There are 11 crystals that contain strontium to choose from. The target is an effective electron mass of 0.526 mₑ, with a tolerance of 0.010 mₑ. The candidates are calculated one after another with rSCAN in VASP.

Earlier calculations provide the minimum direct gap of all candidates. These values are listed below.

| candidate | minimum direct gap (eV) |
|---|---|
| KSr2AsI2 (P-6m2) | 1.350 |
| BaSrHf2O6 (Fm-3m) | 4.256 |
| SrSe (rock salt) | 3.200 |
| SrTiO3 (cubic perovskite) | 2.584 |
| NaSr2AsI2 (P-6m2) | 1.280 |
| BaSrZr2O6 (R3m) | 3.801 |
| SrIn2Se4 (Cccm) | 2.275 |
| Sr2ScNbO6 (Pmm2) | 1.876 |
| SrGa2Se4 (Cccm) | 2.293 |
| Sr2NbAlO6 (P4/mmm) | 1.302 |
| SrSn3Te4 (Pm-3m) | 0.365 |

We use a trend to guide the search. For crystals that contain strontium, earlier results link a larger minimum direct gap to a larger effective electron mass in most cases.

The first candidate is SrIn2Se4. Its effective electron mass comes out as 0.226 mₑ. This is too low. The next choice is BaSrZr2O6, which has a larger minimum direct gap of 3.801 eV. Its result is 0.525 mₑ. The search ends with BaSrZr2O6. Its value of 0.525 mₑ meets the target.